We want to find the strain along [0001] under uniaxial stress that brings the density of MoN (P6_3mc) to 9.05 g/cm³, within 0.01 g/cm³. The density is calculated with PET-OMat-S, using UPET 0.3.1. Calculations can be run only at the following settings: -1, 0, +1 and +2 %.

At 0 %, the first calculation gives 9.02 g/cm³. The value so far is too low. Since stretching a crystal usually lowers its density, the next run moves to -1 %, which gives 9.05 g/cm³. The value falls within the tolerance of the target, which completes the search in two runs.